# Search among nitrogen-doped crystals that contain carbon for a specified maximum gap near the Fermi level

Among 8 nitrogen-doped crystals that contain carbon, the one with a maximum gap near the Fermi level of 0.4 eV, within 0.1 eV, was sought. The maximum gap near the Fermi level was calculated for one candidate at a time at the PBE level with Quantum ESPRESSO. Values of the change in volume per atom are available from earlier calculations for all candidates and are collected in the following table.

```
candidate  crystal structure                                                               defect  change in volume (%)
C                    diamond                                            N-doped, cell of 54 atoms                 0.372
Si4GeC5                   Cm                                            N-doped, cell of 30 atoms                −0.804
SiC                     Imm2  N-doped, +2.25% biaxial strain in the (110) plane, cell of 32 atoms                −0.467
Mg2C2S3O3                 C2                                            N-doped, cell of 30 atoms                 1.135
TiSi4C5                  R3m                                            N-doped, cell of 40 atoms                −0.337
SiSnC2                  P3m1                                            N-doped, cell of 32 atoms                −0.052
Al2CS                    R3m    N-doped, −2% biaxial strain in the (0001) plane, cell of 28 atoms                −0.725
Y3C2I                  P-3m1                                            N-doped, cell of 24 atoms                −1.219
```

Among nitrogen-doped crystals that contain carbon, a larger change in volume per atom has been found in earlier results to go mostly with a larger maximum gap near the Fermi level, and the selection was guided accordingly.

For N-doped Al2CS, the first candidate, the maximum gap near the Fermi level was calculated as 1.0 eV. This result is too high, so a crystal with a smaller change in volume per atom was chosen next: N-doped Y3C2I, whose change in volume per atom is −1.219 %. It gave 0.3 eV. Agreement within the tolerance was thereby obtained, and the search among the crystals was ended after two runs.